I looked for the share of Ga replaced by In that brings the lattice parameter c of Ga3AsP2 (Cc) to 6.9014 Å, within 0.0300 Å, using r2SCAN in VASP 6.6.1 and trying one setting after another. Runs are possible only at 0, 33.3, 66.7, 83.3 and 100 %, so that is the set of settings to choose from.

I started at 66.7 % and got 7.0910 Å. The value was too high. A single run says nothing about the direction, so the second run went to 83.3 %, where the result was 7.2087 Å. On a straight line through the previous two points the target falls at about 40 %. Taking the nearest setting, 33.3 %, gave 6.9072 Å. This run, at 33.3 %, gave 6.9072 Å, which is close enough to 6.9014 Å, and so three runs were enough.